I am looking for a crystal among 14 films that contain magnesium whose band gap is 3.0 eV, give or take 0.1 eV. Each candidate is calculated separately with HSE06 in the unnamed code.

For each candidate, the mean nearest-neighbour distance is known from earlier calculations:

| candidate | crystal structure | film | mean nearest-neighbour distance (Å) |
|---|---|---|---|
| MgGeO3(10-11) | R-3 | 16.4 Å | 1.87 |
| Mg2ZnCdSe4(100) | I-42m | 14.8 Å | 2.46 |
| Mg2InCuS4(100) | I-42m | 14.0 Å | 2.39 |
| BaMg2As2(11-20) | P-3m1 | 6.7 Å | 2.76 |
| MgSiO3(110) | Cmcm | 10.3 Å | 1.80 |
| La2MgHfO6(11-20) | R-3 | 8.6 Å | 2.08 |
| Mg2Cd3Te3Se2(010) | Cm | 6.7 Å | 2.64 |
| Mg2CdHgTe4(11-20) | P3m1 | 9.2 Å | 2.76 |
| Mg2CdSe3(010) | Cc | 19.0 Å | 2.56 |
| MgNiO3(0001) | R-3 | 4.5 Å | 1.85 |
| MgCN2(11-20) | P6_3/mmc | 6.5 Å | 1.43 |
| MgHgS2(010) | Cm | 8.2 Å | 2.42 |
| Mg3N2(10-10) | P6_3/mmc | 9.0 Å | 2.04 |
| Mg2Zn3TeSe4(11-20) | R3m | 6.2 Å | 2.47 |

Earlier results for films that contain magnesium show that those with a larger mean nearest-neighbour distance mostly have a smaller band gap. This relation guides the choice among the candidates.

For Mg2Cd3Te3Se2(010), the first candidate, I get 2.7 eV. The value lies below the target, which points to a smaller mean nearest-neighbour distance. The next candidate is Mg2CdSe3(010), with 2.56 Å, and it yields 3.0 eV. That is within tolerance of the target, so this is the crystal the search was for.